The question is which of 16 crystals that contain antimony has a volume per atom of 13.322 Å³, to within 0.700 Å³. Candidates are calculated one after the other with PBEsol in VASP. The candidates and their known mean atomic masses are listed below.

```
candidate       structure  mean atomic mass (u)
AlB3Sb2N2            P3m1                 41.37
Ga3In2SbAs4           R3m                 86.03
ScGeSbTe4            F222                107.11
Ga4SbAs3            P-43m                 78.18
RuSb4                 P-1                117.62
CdSiSbP               R3m                 73.31
Ba2Mg4Pb3Sb         P-4m2                111.52
In12BiSb2As3P6         P1                 93.37
Pb3Sb                  Pm                185.84
Ga2In2SbAs3            Cm                 89.45
Al2GaSbP2           I-4m2                 51.23
CrSbO4               Cmcm                 39.63
AlIn2SbN2            Imm2                 67.73
Ga3InSbP3              Cm                 67.33
Sb2TeSe              R-3m                112.52
Al2GaSb2As             Cm                 73.69
```

The choice among candidates rests on a trend seen earlier for crystals that contain antimony. There, a larger volume per atom mostly accompanies a higher mean atomic mass.

The calculation begins with AlIn2SbN2 and yields 18.823 Å³. The result is above the target. Moving to a lower mean atomic mass leads to CrSbO4, whose mean atomic mass is 39.63 u. The calculation gives 12.018 Å³. Fitting a straight line through the last two results points to a mean atomic mass of about 45.01 u. AlB3Sb2N2 is the closest candidate left, at 41.37 u, and gives 13.096 Å³. This crystal meets the target of 13.322 Å³ within the tolerance. Three runs were needed in total.